Using PBE in VASP, the minimum direct gap is calculated for one candidate after another, in order to find which of 11 crystals of three elements reaches 2.8 eV within 0.1 eV.

For each candidate, the formation energy has already been calculated. The values are as follows.

| candidate | structure | formation energy (eV/atom) |
|---|---|---|
| Ga5AsP4 | I-4m2 | -0.402 |
| Mg2SnSe3 | P-3m1 | -0.933 |
| Rb2SeBr6 | Fm-3m | -1.023 |
| LaLuO3 | P-3m1 | -3.465 |
| Al5AsP4 | I-4 | -0.600 |
| Cu2SnO3 | Cc | -0.766 |
| Al6GaP7 | R3m | -0.600 |
| LiAgF2 | P6_3/mmc | -1.945 |
| CuAgCl2 | P3m1 | -0.423 |
| Pb5Se3S2 | C2/m | -0.556 |
| Si3SnC4 | R3m | 0.121 |

Among crystals of three elements, the minimum direct gap has in earlier results mostly fallen as the formation energy rises, and the search is guided accordingly.

The first crystal calculated is Ga5AsP4, with a result of 1.2 eV.

Since the value is too low, a candidate with a lower formation energy is chosen, namely LiAgF2 (-1.945 eV/atom). The calculation gives 2.0 eV.

As the value falls short of the target, the next candidate should have a lower formation energy. This is LaLuO3, at -3.465 eV/atom, which gives 3.4 eV.

Since the required formation energy should lie between -3.465 eV/atom and -1.945 eV/atom, as the results and the guiding rule indicate, and since no untried candidate has a formation energy in that interval, the search closes without a result. The closest value found was LaLuO3's, 3.4 eV.